The question here is which of 14 films with (11-20) faces has a surface energy of 0.548 J/m², within 0.040 J/m². We calculate the surface energy one candidate at a time with PET-OMat-S+D3(BJ) in UPET.

From earlier calculations, we already know the mean nearest-neighbour distance of each candidate:

| candidate | crystal structure | film | mean nearest-neighbour distance (Å) |
|---|---|---|---|
| HgZnTe2(11-20) | R3m | 8.9 Å | 2.6637 |
| Mg3HgTe2S2(11-20) | P3m1 | 8.6 Å | 2.5174 |
| CdHgS2(11-20) | P3m1 | 4.2 Å | 2.4742 |
| RbKCl2(11-20) | R-3m | 6.8 Å | 3.1432 |
| AlGaPN(11-20) | P3m1 | 3.5 Å | 1.9250 |
| Rb2PdC2(11-20) | P-3m1 | 10.7 Å | 2.0970 |
| MgSe(11-20) | wurtzite | 4.2 Å | 2.5161 |
| LiNbO3(11-20) | R3c | 10.3 Å | 1.8933 |
| In4SbAs3(11-20) | P3m1 | 6.7 Å | 2.6747 |
| GaSb(11-20) | wurtzite | 8.6 Å | 2.6542 |
| LiGdSe2(11-20) | R-3m | 8.1 Å | 2.6203 |
| ZnBe3Te2S2(11-20) | R3m | 5.8 Å | 2.1934 |
| MgCdSe2(11-20) | P3m1 | 4.3 Å | 2.5439 |
| AlGaO3(11-20) | R3c | 9.9 Å | 1.8622 |

To choose the next candidate, we lean on earlier results for films with (11-20) faces, which show that those with a larger mean nearest-neighbour distance mostly have a lower surface energy.

Starting with GaSb(11-20), the surface energy is 0.618 J/m².

The result exceeds the target. The next choice, In4SbAs3(11-20), has a larger mean nearest-neighbour distance of 2.6747 Å and gives 0.566 J/m².

This is the one, so we stop the search here.